### The biaxial strain in the (11-20) plane at which AlGaIn2O6 (P-6m2) attains a prescribed minimum direct gap

The question considered here is which biaxial strain in the (11-20) plane brings the minimum direct gap of AlGaIn2O6 (P-6m2) to 2.16 eV, to within 0.02 eV. It is answered by calculations in VASP with PBEsol. Runs were possible at -2, -1, 0, +1 and +2 % only, and the discussion below is confined to these settings.

A first run is made at 0 %, yielding 2.11 eV.

Because the value is too low and one run does not show which way to move, a second setting, +1 %, is tried. The result there is 2.02 eV.

A straight line through the last two results reaches the target at about -0.6 %. The nearest available setting is -1 %, which gives 2.19 eV.

Although the target of 2.16 eV falls between the results obtained for -1 % and 0 %, which are neighbouring settings, neither result lies within the tolerance. Of the two, -1 % comes closest, giving 2.19 eV. A straight line drawn between the two results would meet the target at roughly -0.6 %.